At which strain along [001] under uniaxial stress does the uniaxial stress of SiO2 (I4_1/amd) reach 6.211 GPa, give or take 0.600 GPa? Calculations with PET-MAD-S 1.6 in UPET 0.3.1 can answer that. Runs are possible at -2, -1, +1 and +2 %, and at no other settings.

The search opens at -1 %, with a result of -3.061 GPa. The value so far is too low. Since more stretching needs more tensile stress, the next setting to try is +2 %, which gives 5.921 GPa. This is close enough to the target of 6.211 GPa, and the search stops.